The task: find, among 10 crystals that contain caesium, a crystal whose basal-plane thermal expansion coefficient at 300 K equals 15 ×10⁻⁶/K to within 1 ×10⁻⁶/K. PBEsol calculations in VASP handle one candidate at a time. For each candidate, the table gives the formation energy known from earlier calculations.

```
candidate,structure,formation energy (eV/atom)
CsLiSe,P4/nmm,-1.2107
CsLuS2,R-3m,-1.8422
CsYTe2,R-3m,-1.3999
CsLaS2,R-3m,-1.9081
Cs2PtC2,P-3m1,-0.0514
CsInSe2,I4/mcm,-0.8985
Cs2HgO2,I4/mmm,-1.0911
CsYS2,R-3m,-1.9020
Cs2HgSnTe4,I-42m,-0.5736
CsBiS2,R-3m,-0.8079
```

Among crystals that contain caesium, a higher formation energy mostly goes with a larger basal-plane thermal expansion coefficient at 300 K, according to earlier results. This guides our choice of candidates. CsLaS2 comes first. Its basal-plane thermal expansion coefficient at 300 K is 11 ×10⁻⁶/K. We need a higher formation energy and take CsLuS2, with -1.8422 eV/atom. It returns 13 ×10⁻⁶/K. The result falls short of the target. Next comes CsYTe2, whose formation energy is higher at -1.3999 eV/atom, and it yields 14 ×10⁻⁶/K. That matches the target 15 ×10⁻⁶/K within the tolerance, and the search stops at this crystal after three runs.